Using PBE in FLEUR MaX-R8.1, I compute the maximum atomic spin moment of one candidate after another among 14 films with (110) faces until one is at 0.933 μB to within 0.100 μB.

I collected the density of states near the Fermi level of the candidates from earlier calculations:

```
candidate       crystal structure                     film  DOS within 0.2 eV of the Fermi level (states/eV per atom)
Ni(110)                       fcc                   11.2 Å                                                       1.81
TiAlFe2(110)                    –   8 Å, Ti at the surface                                                       1.10
Co2Rh3Re5(110)                  –  10 Å, Co at the surface                                                       1.30
Al2CoRh(110)               P4/mmm                    8.3 Å                                                       0.55
AlFe(110)               CsCl type                   16.3 Å                                                       1.04
Mn2NiAu(110)               P4/mmm                    4.2 Å                                                       0.56
MnO(110)                rock salt                    9.4 Å                                                       0.58
FeNi2(110)                 I4/mmm                    7.1 Å                                                       1.09
FeCoNi2(110)                 Pmm2                    8.1 Å                                                       1.09
NiAu(110)                  P4/mmm                   10.4 Å                                                       1.40
Li3Mn2Ag5(110)                  –  11 Å, Mn at the surface                                                       0.50
FeCo3(110)                 P4/mmm                    7.1 Å                                                       1.24
FeCo(110)                       –  10 Å, Fe at the surface                                                       0.66
BeFeNi2(110)               P4/mmm                    7.2 Å                                                       0.77
```

Among films with (110) faces, a higher density of states near the Fermi level has mostly gone with a smaller maximum atomic spin moment in earlier results, so I let that guide the choice. For FeNi2(110), the first candidate, the result is 3.027 μB. To bring the value down I chose Ni(110), whose density of states near the Fermi level of 1.81 states/eV per atom is higher. Its result is 0.799 μB. To bring the value up I chose NiAu(110), whose density of states near the Fermi level of 1.40 states/eV per atom is lower. Its result is 0.530 μB. With NiAu(110) the result got further from the target, so the density of states near the Fermi level alone does not decide it. To bring the value up I chose Co2Rh3Re5(110), whose density of states near the Fermi level of 1.30 states/eV per atom is lower. Its result is 0.907 μB. That matches 0.933 μB within tolerance, so I have my crystal.